## Which of the crystals that contain tungsten has the wanted formation energy

The target was a formation energy of -1.1925 eV/atom, within 0.0400 eV/atom. The candidates were 15 crystals that contain tungsten. I calculated one at a time, with optB88-vdW in CP2K 2026.2.

The table lists the mean nearest-neighbour distance of every candidate. These values come from earlier calculations.

| candidate | structure | mean nearest-neighbour distance (Å) |
|---|---|---|
| WMoC | R3m | 2.130 |
| Ti3W2Si3 | P6_3/mcm | 2.548 |
| Zr3NbWMoN6 | Cm | 2.216 |
| Ta2W2TeSe7 | Pm | 2.594 |
| HfW3Si5 | Cm | 2.583 |
| VWS4 | Pmmn | 2.378 |
| TaW2MoTe8 | Pmm2 | 2.780 |
| W2Mo2Te5S3 | Pm | 2.563 |
| WSe2 | R3m | 2.557 |
| ScHfW2Mo2 | Imm2 | 2.831 |
| TaWS4 | P-3m1 | 2.450 |
| Nb2W3 | I4/mmm | 2.782 |
| WMo3Se8 | Imm2 | 2.562 |
| WSn2Se6 | C2/m | 2.636 |
| WSnTe3Se | C2/m | 2.737 |

For crystals that contain tungsten, earlier results show a clear trend. A larger mean nearest-neighbour distance usually means a higher formation energy. So I picked candidates with that in mind. First up was W2Mo2Te5S3. The result was -0.4064 eV/atom. Too high. Next was Zr3NbWMoN6, with a smaller mean nearest-neighbour distance of 2.216 Å. The result was -1.1746 eV/atom. That matches -1.1925 eV/atom within the tolerance. This is the one. It took two runs.